We asked at which pressure the volume per atom of CdCoO3 (P4/mmm) reaches 10.014 Å³, to within 0.020 Å³, and answered this with PBEsol calculations in VASP. Runs could be performed only at 0, 2, 4, 6 and 8 GPa.

We started at 6 GPa, which gives 9.913 Å³. Our value is too low. We know that pressure lowers the volume per atom, so the next setting to try is 4 GPa, and it yields 10.015 Å³. The result falls within the tolerance, which completes the search after two runs. Between the runs, an interpolated estimate for exactly 10.014 Å³ is about 4.02 GPa.